The task is to determine the strain along [010] under uniaxial stress that brings the volume per atom of Zn2Cd2HgS5 (Cm) to 23.036 Å³ within 0.007 Å³. All runs use PET-MAD-S 1.6 in UPET. The set of permitted settings is -0.5, 0, +0.5 and +1 %. Runs outside this set are not possible.

The search starts at -0.5 %, which gives 22.939 Å³. Value so far: too low. Known behaviour: stretching a crystal usually gives it more volume. Next setting: +0.5 %, result 23.016 Å³. Correct direction, insufficient step. Next: +1 %. Result: 23.053 Å³. The results for the adjacent settings +0.5 % and +1 % enclose 23.036 Å³, yet each lies outside the tolerance. The closest result belongs to +1 % and amounts to 23.053 Å³. Joining the two results by a straight line gives an estimate of about +0.77 % for the target.